We determine the strain along [010] under uniaxial stress for which the volume per atom of PbTeO3 (P2_1/m) comes to 16.945 Å³, within 0.006 Å³, by a sequence of calculations with PBEsol in VASP 6.6.1. At settings other than -2, -1, 0, +1 and +2 %, no runs could be done.

The first run, at 0 %, gives 17.056 Å³. It is known that stretching a crystal usually gives it more volume. With the current value too high, the search therefore moves to -2 %, where the result is 16.946 Å³. This result is close enough to the target of 16.945 Å³, so the search stops here, after two runs in total.